Searching films with (010) faces for a given band gap

The question is which of these 11 films with (010) faces has a band gap of 0.47 eV, within 0.10 eV. The band gap is calculated with PBEsol in Quantum ESPRESSO, one candidate at a time.

Here is the mean nearest-neighbour distance of each candidate, taken from earlier calculations:

| candidate | crystal structure | film | mean nearest-neighbour distance (Å) |
|---|---|---|---|
| PbF2(010) | Pnma | 3.9 Å | 2.3109 |
| TiO2(010) | Pnma | 5.6 Å | 1.8071 |
| Al2GaAsP2(010) | – | 12 Å, As at the surface | 2.3589 |
| In2SbAs(010) | Cm | 13.4 Å | 2.6750 |
| PdSn(010) | Pnma | 7.9 Å | 2.6477 |
| PdPtGe2(010) | Pmc2_1 | 12.3 Å | 2.4628 |
| PdSe2(010) | Pa-3 | 9.4 Å | 2.4507 |
| Na3In2CoO6(010) | C2/m | 9.4 Å | 2.0699 |
| TaNbO5(010) | P2_1/m | 3.8 Å | 1.8549 |
| Sc3AlN4(010) | C2/m | 6.2 Å | 1.9815 |
| PdSeS(010) | P2_1/c | 11.4 Å | 2.2657 |

The choice follows a trend seen in earlier results for films with (010) faces: those with a larger mean nearest-neighbour distance mostly have a smaller band gap. The search begins with TaNbO5(010), which gives 2.76 eV. That is too high, so the next pick has a larger mean nearest-neighbour distance: PdSeS(010), with 2.2657 Å. It gives 0.00 eV. Too low. The next candidate is Na3In2CoO6(010), whose mean nearest-neighbour distance is smaller at 2.0699 Å, and it gives 0.44 eV. With 0.44 eV, Na3In2CoO6(010) meets the target, reached in three runs.